Solving for the thickness of a film with (11-20) faces at which MgGeN2 (P3m1) reaches a target ionisation energy

At which thickness of a film with (11-20) faces does the ionisation energy of MgGeN2 (P3m1) come to 5.743 eV, within 0.020 eV? We answer this with HSE06 calculations in VASP. The structures used here come from a relaxation with PBE. We can run the calculation at 4.9, 6.5, 8.1 and 9.7 Å, and at no other setting.

We start at 6.5 Å. The result is 5.881 eV. The value is too high. With one run, the direction is unclear. We add a run at 9.7 Å, with result 5.650 eV. The runs at 6.5 Å and 9.7 Å lie on either side of the target. A run at 8.1 Å, between them, follows. It returns 5.734 eV. This is within the tolerance. The search ends.